The question in this section is which of 9 crystals of space group Cmm2 has a shear modulus of 29.4 GPa, to within 4.0 GPa. The shear modulus was calculated one candidate at a time with MACE-MPA-0 in MACE 0.3.16.

The volume per atom of each candidate is already known from earlier calculations and is listed in the table below.

\begin{tabular}{lr}
\hline
candidate & volume per atom (Å³) \\
\hline
ZrSiSn2O8 & 11.498 \\
HfSiSn2O8 & 11.302 \\
Hf2NbMoC4 & 12.041 \\
Si5Sn2C & 20.742 \\
Zr2TiTa5Si4 & 16.863 \\
TiSiSn2O8 & 10.812 \\
Zr2HfTa5Si4 & 17.198 \\
Si5Sn2Pb & 26.060 \\
NbW2MoC4 & 10.641 \\
\hline
\end{tabular}

Earlier results for crystals of space group Cmm2 show that those with a larger volume per atom mostly have a lower shear modulus, and this was used to guide the choice of candidates.

For the first candidate, Zr2HfTa5Si4, the shear modulus is 94.3 GPa. The value is above the target, so the next candidate has a larger volume per atom. This is Si5Sn2Pb (26.060 Å³), which gives 18.8 GPa. The value is below the target, so the next candidate has a smaller volume per atom. This is Si5Sn2C (20.742 Å³), which gives 24.0 GPa. The closest result obtained was 24.0 GPa, for Si5Sn2C. According to the trend in the results and the guiding rule, a volume per atom between 17.198 Å³ and 20.742 Å³ would be needed, but no candidate left to try had a value in that range, and so the search was brought to an end at this point.